I searched 12 crystals that contain titanium for a maximum instantaneous d-shell moment of 1.683 μB, allowing 0.010 μB. The calculations were made with PBEsol+DMFT in w2dynamics 1.1.5 on the bands of Quantum ESPRESSO 7.5, one candidate after another. The calculations used crystal structures that had previously been relaxed with r2SCAN. The calculations assume a paramagnet at 600 K.

Earlier calculations provide the maximum lasting d-shell moment for all of the candidates, which I list here.

```json
[
  {"candidate": "HfTi3N4 (Pmmm)", "max. lasting moment of a d shell (μB)": 0.1},
  {"candidate": "TiAl3 (Pmmm)", "max. lasting moment of a d shell (μB)": 0.2},
  {"candidate": "TiCu4Pt (F-43m)", "max. lasting moment of a d shell (μB)": 0.1},
  {"candidate": "TiAlN2 (P4/mmm)", "max. lasting moment of a d shell (μB)": 0.1},
  {"candidate": "Ti3Ru (Cmcm)", "max. lasting moment of a d shell (μB)": 0.2},
  {"candidate": "TiAl3N4 (Pm-3m)", "max. lasting moment of a d shell (μB)": 0.2},
  {"candidate": "TiSnBr6 (Fm-3m)", "max. lasting moment of a d shell (μB)": 0.0},
  {"candidate": "TiWSiC (R3m)", "max. lasting moment of a d shell (μB)": 0.1},
  {"candidate": "Ti6InSn (Pm-3)", "max. lasting moment of a d shell (μB)": 0.3},
  {"candidate": "TiAl3Ni2 (P4/mmm)", "max. lasting moment of a d shell (μB)": 0.3},
  {"candidate": "TiZnBr6 (R-3)", "max. lasting moment of a d shell (μB)": 0.0},
  {"candidate": "TiSn (NiAs type)", "max. lasting moment of a d shell (μB)": 0.1}
]
```

For crystals that contain titanium, earlier results indicate that the maximum instantaneous d-shell moment is mostly larger where the maximum lasting d-shell moment is larger. The choice of candidates followed this. For TiAl3, the first candidate, the result was 1.660 μB. To bring the value up, the next crystal needed a larger maximum lasting d-shell moment. I took Ti6InSn, with 0.3 μB, and the result was 1.692 μB. This is the crystal sought. The search took two runs in total.